**Searching crystals of space group Pmmm that contain chlorine for a chosen effective hole mass**

Among 8 crystals of space group Pmmm that contain chlorine, we look for an effective hole mass of 0.15 mₑ with a tolerance of 0.01 mₑ. The effective hole mass of each candidate is calculated with PBEsol in GPAW, one at a time.

Earlier calculations give the band gap of each candidate, as listed below.

\begin{tabular}{lr}
\hline
candidate & band gap (eV) \\
\hline
Cs2SnPbBr3Cl3 & 0.80 \\
Ca6As2Br3Cl3 & 1.55 \\
RbPbIBrCl & 1.16 \\
CsGeI2Cl & 1.66 \\
CsSnBr2Cl & 1.65 \\
CsSnI2Cl & 1.50 \\
Cs2Pb2Br3Cl3 & 1.42 \\
CsPbI2Cl & 2.19 \\
\hline
\end{tabular}

Among crystals of space group Pmmm that contain chlorine, a larger band gap mostly goes with a larger effective hole mass, as earlier results show. We use this to choose among the candidates.

1. First, CsSnI2Cl is calculated. The result is an effective hole mass of 0.32 mₑ.
2. Too high. Following the rule of thumb, we pick Cs2SnPbBr3Cl3, with a smaller band gap of 0.80 eV. The result is 0.10 mₑ.
3. The result is below the target. The next choice is a crystal with a larger band gap: RbPbIBrCl, at 1.16 eV. It gives 0.13 mₑ.
4. Linear estimate: a band gap of about 1.40 eV. Nearest candidate left: Cs2Pb2Br3Cl3, with 1.42 eV. Result: 0.15 mₑ.

This matches the target of 0.15 mₑ within the tolerance, so this crystal is the one we are looking for.